**Identifying one of the crystals of space group P3m1 that contain sulfur with a specified minimum direct gap**

Of 9 crystals of space group P3m1 that contain sulfur, the one whose minimum direct gap equals 2.8 eV to within 0.1 eV is to be identified. Calculations are done singly, with HSE06@PBE using GPAW. All calculations start from geometries relaxed with PBEsol.

The mean atomic mass is already known for every candidate and is listed below.

```
candidate   mean atomic mass (u)
MgCdTeS                     74.1
CdPbSeS                    107.7
NaYSO                       40.0
MgZn3S4                     43.6
Mg3Zn5SeS7                  44.0
MgZn5Te2S4                  61.2
CaBeSeS                     40.0
MgPbSeS                     85.6
BeCd2S3                     55.0
```

Earlier results for crystals of space group P3m1 that contain sulfur show that those with a higher mean atomic mass mostly have a smaller minimum direct gap. This trend guides the choice of candidates here.

The first calculation, for NaYSO, yielded 4.9 eV. The value lies above the target. The next calculation was for MgPbSeS, which has a higher mean atomic mass (85.6 u), and the result was 2.3 eV. The straight line through the two latest results met the target at a mean atomic mass of about 76.8 u, and MgCdTeS, at 74.1 u, was the nearest candidate left. It gave 1.4 eV. For MgCdTeS, the result moved in the wrong direction. This shows that the mean atomic mass is not all that matters. The search continues with the remaining candidates. As the value is too low, the search moved to a lower mean atomic mass, choosing Mg3Zn5SeS7 (44.0 u). The calculation gave 2.8 eV. The result matches the target of 2.8 eV, so this is the crystal that was looked for. The search took four runs.